We seek a crystal with an ionisation energy of 5.383 eV, within 0.050 eV, among 8 films that contain magnesium. Each candidate is calculated in turn with PBEsol+D3(BJ), using SIESTA. The geometries used here come from an earlier relaxation with PBE. Previous calculations have determined the band gap of all candidates. The table gives these results.

| candidate | crystal structure | film | band gap (eV) |
|---|---|---|---|
| MgBe3O4(010) | Cm | 5.7 Å | 4.4 |
| MgZn2CdO4(11-20) | P3m1 | 5.0 Å | 1.6 |
| MgZn3Se2S2(11-20) | P3m1 | 8.0 Å | 2.5 |
| Mg2SeS(11-20) | R3m | 6.2 Å | 2.8 |
| MgZn3O4(11-20) | P3m1 | 4.9 Å | 2.0 |
| MgPbO2(100) | P4/nmm | 9.6 Å | 1.5 |
| MgSnAs2(110) | I-42d | 4.3 Å | 1.2 |
| Mg2ZnO3(010) | Immm | 8.5 Å | 2.6 |

In films that contain magnesium, the ionisation energy has mostly increased with the band gap in earlier results. The search relies on this tendency when choosing candidates. The calculation begins with MgZn2CdO4(11-20) and yields 5.718 eV. The result is above the target. Moving to a smaller band gap leads to MgSnAs2(110), whose band gap is 1.2 eV. The calculation gives 5.406 eV. This crystal meets the target of 5.383 eV within the tolerance. Two runs were needed in total.